We search 8 crystals that contain hafnium for a maximum zone-centre phonon frequency without LO shift of 740 cm⁻¹ within 20 cm⁻¹. The maximum zone-centre phonon frequency without LO shift of each candidate is calculated separately with PBE in the unnamed plane-wave code. Previous calculations give the volume per atom of all candidates. They are shown in the following table.

| candidate | volume per atom (Å³) |
|---|---|
| HfSi2Ge3 (Cm) | 20.993 |
| Zr2HfS6 (P-3m1) | 20.382 |
| ZrHfAl4C5 (R3m) | 12.038 |
| ZrHfSi2O8 (Pmmm) | 10.751 |
| HfAl2PbO6 (P4/mmm) | 10.430 |
| HfPtSn (half-Heusler) | 21.717 |
| HfPdSi (Pnma) | 16.300 |
| HfAl2SnO6 (P4/mmm) | 10.312 |

The choice of candidates is guided by earlier results for crystals that contain hafnium. In these, the maximum zone-centre phonon frequency without LO shift is mostly lower when the volume per atom is larger.

The search starts with HfAl2PbO6, which gives 818 cm⁻¹. Since the value is too high, ZrHfAl4C5 is taken next for its larger volume per atom of 12.038 Å³. The result is 774 cm⁻¹. This result is too high, so the next candidate should have a larger volume per atom. It is HfPdSi, with a volume per atom of 16.300 Å³, and gives 349 cm⁻¹. By the search rule and the results so far, the wanted crystal should have a volume per atom from 12.038 Å³ to 16.300 Å³. Among the untried candidates, none has a volume per atom in this range. The search therefore ends here. The closest result is 774 cm⁻¹, obtained for ZrHfAl4C5.